### Searching crystals that contain yttrium for a chosen density

The task is to find which of 12 crystals that contain yttrium comes to a density of 5.16 g/cm³, allowing 0.10 g/cm³. The candidates are calculated with PET-MAD-S 1.6 in UPET, one at a time.

Before the search starts, the mean atomic mass of each candidate is known. The values are given below.

| candidate | mean atomic mass (u) |
|---|---|
| YInB2N4 (Pmmm) | 35.2 |
| YPt (Pnma) | 142.0 |
| Y3CuN (Pm-3m) | 68.9 |
| YScInN3 (C2/m) | 48.5 |
| YSc2GaN4 (I-4m2) | 38.1 |
| LaYCF (R3m) | 64.7 |
| Y3Ti3Al2C2 (P4mm) | 48.8 |
| LuYO3 (P6_3/mmc) | 62.4 |
| YScN2 (R-3m) | 40.5 |
| YSc4Al2N7 (I4mm) | 30.1 |
| YHfCu2Si4 (P4mm) | 63.4 |
| Y2Mg3Ag5 (Amm2) | 79.0 |

The choice of candidates was guided by a trend seen in earlier results for crystals that contain yttrium: those with a higher mean atomic mass mostly have a higher density.

The search starts with YSc4Al2N7, which gives 4.47 g/cm³. This is too low, so the next candidate has a higher mean atomic mass: YScN2, with 40.5 u. It gives 5.17 g/cm³. The search is complete: YScN2 gives 5.17 g/cm³, after two runs in total.